Runs with SCAN in VASP are used to find a crystal with a mean nearest-neighbour distance of 2.7695 Å, within 0.0300 Å. There are 11 crystals that contain scandium to choose from, and they are calculated one at a time.

Each candidate appears below with its known mean atomic mass.

| candidate | mean atomic mass (u) |
|---|---|
| YScN2 (P4/mmm) | 40.5 |
| ScAuTe2 (R-3m) | 124.3 |
| ScTa (P4/mmm) | 113.0 |
| ScAl2InN4 (P2/m) | 33.7 |
| ScInN2 (P-4m2) | 46.9 |
| ScAlN2 (P4/mmm) | 25.0 |
| YSc2AlO6 (P-6m2) | 30.2 |
| ScRh (CsCl type) | 73.9 |
| YScN2 (R-3m) | 40.5 |
| Rb3ScCl6 (Fm-3m) | 51.4 |
| LaMgScO4 (I4mm) | 38.9 |

For crystals that contain scandium, earlier results link mean atomic mass and mean nearest-neighbour distance. A higher value of one mostly comes with a higher value of the other. The choice of candidates follows this.

Candidate 1 is YScN2 (P4/mmm), with a mean nearest-neighbour distance of 2.3548 Å. The result is too low. So the search turns to a higher mean atomic mass. The choice is ScRh, at 73.9 u. Its result is 2.7666 Å. This is within the tolerance. This crystal is the one sought.